The question now is at which biaxial strain in the (0001) plane the in-plane stress of Na2TiMoO6 (R3) reaches −4.43 GPa, to within 0.80 GPa. I answer it with PBEsol calculations in GPAW. My calculations are limited to the following settings: -3, -1.5, +1.5 and +3 %.

To start, I take +3 % and get 6.58 GPa. Since the value is too high and more stretching needs more tensile stress, I shift to +1.5 %. The result there is 3.60 GPa. A linear estimate based on the last two runs points to about −2.5 %. At −3 %, the nearest available setting, the result is −8.65 GPa. From a straight line through the two latest points I estimate about −1.4 %. So I run at −1.5 %, the nearest setting available, and find −4.06 GPa. That is within the tolerance, so I stop here.